Search for a target elastic constant C12 among crystals of space group P-3m1

Among 10 crystals of space group P-3m1, a crystal with an elastic constant C12 within 3.00 GPa of 107.49 GPa is sought. Each candidate is calculated in turn with PET-OMat-S, using UPET 0.3.1.

The table below lists the volume per atom of each candidate from earlier calculations.

| candidate | volume per atom (Å³) |
|---|---|
| Zr4BS2N | 15.750 |
| CuAuPd2Sn2 | 17.626 |
| ZnPb2SeS2 | 24.074 |
| Ba2LaAl3O9 | 11.926 |
| NiCu2Ag | 13.132 |
| Ge3SeS2 | 20.969 |
| ZrWMo2N4 | 10.613 |
| Hf3Al2W3C4 | 13.673 |
| Co6Cu | 10.956 |
| ZnNiSn2 | 19.718 |

Earlier results for crystals of space group P-3m1 show that those with a larger volume per atom mostly have a lower elastic constant C12. This trend guides the choice of candidates.

A first calculation for Co6Cu gives 123.32 GPa. The result exceeds the target. The next candidate therefore has a larger volume per atom: Ba2LaAl3O9 (11.926 Å³), which gives 105.64 GPa. This crystal meets the target of 107.49 GPa within the tolerance, and the search stops.